Among 13 crystals that contain aluminium, one is sought whose elastic constant C13 is 25 GPa, within 2 GPa. Each candidate is calculated in turn, using PET-MAD-S 1.6 in UPET.

The following table collects known values. It lists the formation energy of each candidate, as found in earlier calculations.

```
candidate   structure  formation energy (eV/atom)
AlTlBi2        P4/mmm                        0.17
Y2ScAlN4          R3m                       -1.76
AlIn5As2P4       P3m1                       -0.26
ZnAl7            R-3m                        0.01
AlGaAg2Te4        I-4                       -0.40
AlSbP2            R3m                       -0.15
AlIn2Sb2P       I-4m2                       -0.26
AlGa4Sb5          R3m                       -0.24
Al3CuPt          P3m1                       -0.67
AlCuSeS           R3m                       -0.80
Li2AlInS4         I-4                       -1.33
ScAl2GaS6          R3                       -1.30
Y2Al5N7          R-3m                       -1.41
```

Among crystals that contain aluminium, the formation energy and the elastic constant C13 mostly move in opposite directions. So a higher formation energy points to a lower elastic constant C13. This guides the next choice.

1. AlIn5As2P4 is the first candidate. Its elastic constant C13 is 29 GPa.
2. The value is too high. So the search moves to a higher formation energy. The next candidate is AlSbP2 (-0.15 eV/atom), which gives 8 GPa.
3. This falls short of the target. The next crystal, AlGa4Sb5, has a lower formation energy of -0.24 eV/atom. Its result is 25 GPa.

So this crystal meets the target of 25 GPa. The search stops.